This section finds the share of S replaced by Se at which TaS2 (single layer) has a lattice parameter a of 3.44 Å, within 0.01 Å. The runs use PBEsol in SIESTA. The available runs are limited to 0, 16.7, 50, 83.3 and 100 %.

A first run is made at 16.7 %. The result is 3.32 Å. This lies below the target. To find the direction, a second run is made at 50 %. The result is 3.36 Å. The last step went the right way, but not far enough. The next run is at 83.3 %, further on. It gives 3.41 Å. The value moved toward the target but did not reach it. So the next run is at 100 %, further along. It gives 3.44 Å. The result is close enough to the target. The search took four runs.